**Searching sheets that contain germanium for a target effective hole mass**

Candidates from a set of 10 sheets that contain germanium are calculated one at a time with r2SCAN+rVV10 in VASP, until one shows an effective hole mass of 1.641 mₑ within 0.050 mₑ.

For each candidate, the minimum direct gap is known from earlier calculations and appears in the table below.

| candidate | form | minimum direct gap (eV) |
|---|---|---|
| ScGe2SbS5 | single layer | 0.93 |
| GeH | 2 layers | 1.46 |
| ZnGeSn2O4 | 2 layers | 1.63 |
| Ge5Sn3Se4S4 | single layer | 1.31 |
| ScGeBiTe4 | single layer | 1.05 |
| GeO | 3 layers | 1.67 |
| GeSnS3 | single layer | 2.23 |
| Ge2Sb4Te5Se3 | single layer | 0.86 |
| GeSnSb4Te8 | single layer | 0.79 |
| GeSn2Se3S3 | single layer | 0.88 |

Earlier results for sheets that contain germanium show that those with a larger minimum direct gap mostly have a larger effective hole mass, and this trend guides the choice among the candidates.

A first calculation for GeSnS3 gives 1.802 mₑ. This is too high, so we turn to a crystal with a smaller minimum direct gap: GeO, with 1.67 eV, gives 1.625 mₑ. This crystal is the one sought, and the search ends.